## Finding the biaxial strain in the (0001) plane that gives Pt2SnS6 (P-31m) a chosen effective hole mass

The goal here is to find the biaxial strain in the (0001) plane at which Pt2SnS6 (P-31m) has an effective hole mass of 0.825 mₑ, within 0.007 mₑ. We answer this with GLLB-SC, using GPAW. The crystal structures were relaxed beforehand with PBE+D3(BJ), a different method from the one used for these calculations. You may choose only among -2, -1, 0 and +1 %, since no other settings can be run.

At -2 %, the first run gives a value of 0.877 mₑ. The first run was made at an extreme setting, and the result was above the target. This leaves settings on one side only. We therefore try -1 % next and obtain 0.823 mₑ. This is within the tolerance, so the search ends after two runs. Between the runs, an interpolation gives about -1.04 % as the point where the value equals 0.825 mₑ exactly.